Choosing the biaxial strain in the (001) plane for a wanted in-plane stress of TaW2 (Fmmm)

The in-plane stress of TaW2 (Fmmm) should come to -12.9 GPa, within 1.0 GPa. Runs with MACE-MPA-0 in MACE search for the biaxial strain in the (001) plane that gives it. Calculations can be done at -2.4, -1.2, +1.2 and +2.4 % and at no other settings.

A first run at +2.4 % yields 9.7 GPa.
The value so far is too high. Since more stretching needs more tensile stress, the next run uses -1.2 %, which gives -6.1 GPa.
Drawing a straight line through the last two results puts the target near -2.7 %. The closest available setting is -2.4 %, which gives -12.9 GPa.
That is close enough to the target of -12.9 GPa, and the search stops after three runs.